The aim is to find the pressure at which the mean nearest-neighbour distance of Si (Ia-3) reaches 2.307 Å, within 0.001 Å. This is determined by a series of r2SCAN calculations in VASP. Within this study, a crystal can be evaluated at 0, 1.5, 3 and 4.5 GPa only.

The first run, at 0 GPa, gives 2.316 Å.

So far the value is too high. It is known that pressure usually brings the atoms closer together. The search therefore moves to 1.5 GPa, and the result is 2.311 Å.

A straight line through the last two results reaches the target at about 2.7 GPa. The nearest available setting, 3 GPa, gives 2.307 Å.

With this result inside the tolerance, the search is complete after three runs.